## A survey of crystals that contain oxygen in search of a wanted minimum direct gap

The question here is which of 8 crystals that contain oxygen has a minimum direct gap of 8.714 eV, within 0.300 eV. The minimum direct gap is calculated with GLLB-SC in GPAW, one candidate at a time. These calculations start from structures previously relaxed with r2SCAN. We already know the mean atomic mass of every candidate, as the table below shows.

```
candidate,mean atomic mass (u)
Sr2PdO3 (Immm),54.94
Zr2HfGeO8 (Cm),46.80
SiO2 (P6_422),20.03
ZrSi3O8 (C2/m),25.29
ZrSnPb2O6 (Amm2),72.03
HfTiO4 (P2_1),48.39
Hf3TiO8 (I-42m),59.28
MoTeO6 (P4/mbm),39.94
```

For crystals that contain oxygen, a higher mean atomic mass mostly goes with a smaller minimum direct gap, as earlier results show. We use this to choose among the candidates.

Starting with Sr2PdO3, we obtain 1.345 eV. The result is too low. Following the rule of thumb, we pick SiO2, which has a lower mean atomic mass of 20.03 u, and obtain 9.982 eV. Following a straight line through the previous two results leads to a mean atomic mass of about 25.16 u, so the next candidate is ZrSi3O8 (C2/m), at 25.29 u. It gives 6.101 eV. Here the search comes to an end without success. According to the guiding rule and the values computed so far, the wanted crystal should have a mean atomic mass from 20.03 u to 25.29 u, but no untried candidate lies in that range. The nearest result was that of SiO2, 9.982 eV.